**Selecting from crystals that contain zinc on the basis of band gap**

To find which of 8 crystals that contain zinc reaches a band gap of 6.659 eV within 0.060 eV, calculations with r2SCAN in GPAW are made candidate by candidate.

Already known for each candidate is the mean atomic mass, given in the following table.

<table>
<tr><th>candidate</th><th>structure</th><th>mean atomic mass (u)</th></tr>
<tr><td>HfZnN2</td><td>I4_1/amd</td><td>68.0</td></tr>
<tr><td>ZnBe2F6</td><td>C222</td><td>21.9</td></tr>
<tr><td>CsZnBi</td><td>P4/nmm</td><td>135.8</td></tr>
<tr><td>Zn3Bi2</td><td>Pn-3m</td><td>122.8</td></tr>
<tr><td>Zn3CdO4</td><td>Amm2</td><td>46.6</td></tr>
<tr><td>ZnGa2</td><td>fluorite</td><td>68.3</td></tr>
<tr><td>Zn2CdHg3Te6</td><td>Cm</td><td>134.2</td></tr>
<tr><td>ZnHg8Te6S3</td><td>P31m</td><td>140.7</td></tr>
</table>

The choice is guided by earlier results for crystals that contain zinc: in these, a higher mean atomic mass mostly comes with a smaller band gap.

First comes Zn3Bi2, with a band gap of 0.000 eV. With the result below the target, ZnBe2F6 is chosen for its lower mean atomic mass of 21.9 u. It gives 6.646 eV. Since this is within the tolerance of the target value, this crystal is the one that was looked for, found after two runs.